## Which biaxial strain in the (001) plane brings the volume per atom of K3SiF7 (P4/mbm) to a set value?

At which biaxial strain in the (001) plane does the volume per atom of K3SiF7 (P4/mbm) reach 14.29 Å³, within 0.02 Å³? You answer this with PET-MAD-S 1.6 calculations in UPET. For this task, you pick your runs from -2.25, -1.5, -0.75 and 0 % and from nothing else.

A first calculation at 0 % gives 14.59 Å³. So far the result is too high. We know that stretching a crystal usually gives it more volume. This tells us which side to search, and the next run uses -0.75 %, which gives 14.44 Å³. A straight line through the last two runs reaches the target at about -1.50 %. The nearest available setting is -1.5 %, which gives 14.30 Å³. The value is within the tolerance, and the search ends after three runs.